**Films that contain selenium: screening by electron affinity**

Among 10 films that contain selenium, one is sought whose electron affinity equals 4.2 eV to within 0.1 eV. Candidates are calculated in turn with PBE, using GPAW. Previous calculations have established the band gap of all candidates. The values are collected in the table that follows.

| candidate | crystal structure | film | band gap (eV) |
|---|---|---|---|
| SnSe2(001) | Fd-3m | 8.3 Å | 0.37 |
| Pd2TeSe3(100) | P2_1 | 12.1 Å | 0.51 |
| SnPb2SeS2(11-20) | P3m1 | 4.3 Å | 1.42 |
| SnPbSeS(11-20) | R3m | 6.4 Å | 0.46 |
| Sc2SeC(11-20) | R-3m | 3.5 Å | 1.55 |
| Pb3TeSeS(010) | Imm2 | 12.6 Å | 1.09 |
| Na2Se(110) | – | 10 Å, Na at the surface | 2.02 |
| GaTlTeSe(100) | P4/mbm | 8.5 Å | 0.79 |
| Zn4Te2SeS(010) | Cm | 6.3 Å | 1.91 |
| BaAg2SnSe4(001) | I222 | 8.6 Å | 0.97 |

Earlier results for films that contain selenium show that those with a larger band gap mostly have a smaller electron affinity. This guides the choice of candidates.

Starting with Zn4Te2SeS(010), one obtains an electron affinity of 3.6 eV. A smaller band gap is called for, as the last value was too low. For Sc2SeC(11-20), with a band gap of 1.55 eV, the calculation gives 2.7 eV. The calculation for Sc2SeC(11-20) does not follow the rule of thumb, as the result moves away from the target. Other factors besides the band gap are evidently involved, and further candidates are considered. A smaller band gap is called for, as the last value was too low. For Pd2TeSe3(100), with a band gap of 0.51 eV, the calculation gives 4.3 eV. This crystal is the one sought, and the search concludes after three runs.